### Screening crystals that contain tin for a target density of states near the Fermi level

Target: a density of states near the Fermi level of 0.378 states/eV per atom within 0.009 states/eV per atom, among 15 crystals that contain tin. Each candidate is calculated in turn with PBEsol+SOC in FLEUR. The structures used had been relaxed with PBEsol. Candidates and their known mean atomic mass:

```
candidate	mean atomic mass (u)
LiMgPtSn (F-43m)	86.26
SnSb (rock salt)	120.23
InSn (C2/m)	116.76
Li3Sn2Bi2 (C2/m)	96.60
LiAlPtSn (F-43m)	86.93
CuSn (NiAs type)	91.13
LiAg2Sn (Heusler)	85.35
LiCdPtSn (F-43m)	108.28
LiAgPtSn (F-43m)	107.15
PtSn2 (fluorite)	144.17
PtSn (NiAs type)	156.90
SnAs (rock salt)	96.82
Ag2AuSn (P-3m1)	132.85
SnP (rock salt)	74.84
InSn (CsCl type)	116.76
```

In earlier results for crystals that contain tin, mean atomic masses and densities of states near the Fermi level mostly rise together: a higher mean atomic mass usually means a higher density of states near the Fermi level. This guides the choice. Candidate 1 is Ag2AuSn, with a density of states near the Fermi level of 0.304 states/eV per atom. Since the target is undershot, the next candidate is PtSn, whose mean atomic mass is higher at 156.90 u, and it returns 0.378 states/eV per atom. Match found after two runs: this crystal meets 0.378 states/eV per atom within tolerance.